# Tuning the volume per atom of MgZnO2 (P-4m2) by pressure

At which pressure does the volume per atom of MgZnO2 (P-4m2) reach 10.99 Å³, within 0.08 Å³? r2SCAN+D3(BJ) calculations in the unnamed code answer this. Calculations are available only at 0, 5, 10 and 15 GPa.

First run: 0 GPa, giving 11.68 Å³. The last result is too high. As pressure lowers the volume per atom, the next candidate is 5 GPa, whose run gives 11.30 Å³. Drawing a straight line through the last two runs puts the target near 9.1 GPa. The closest available setting is 10 GPa, which gives 10.97 Å³. This value is close enough to 10.99 Å³, so no further runs are needed. Total: three runs.

In the following table, the runs are listed in the order in which they were carried out.

| pressure (GPa) | volume per atom (Å³) |
|---|---|
| 0 | 11.68 |
| 5 | 11.30 |
| 10 | 10.97 |